## Finding the share of Si replaced by Ge that gives Si (diamond) a target mean nearest-neighbour distance

We want to find the share of Si replaced by Ge that brings the mean nearest-neighbour distance of Si (diamond) to 2.38 Å, give or take 0.01 Å, using LDA in CP2K 2026.2. Runs can be done at 0, 12.5, 62.5, 87.5 and 100 %, but not at any setting in between or beyond.

We start at 0 % and get 2.33 Å.

The value from the first run, taken at one end of the settings, is too low. Settings on one side are all that is left to try. Next comes 62.5 %, giving 2.38 Å.

The run at 62.5 % gives 2.38 Å, which meets the target, so we stop after two runs.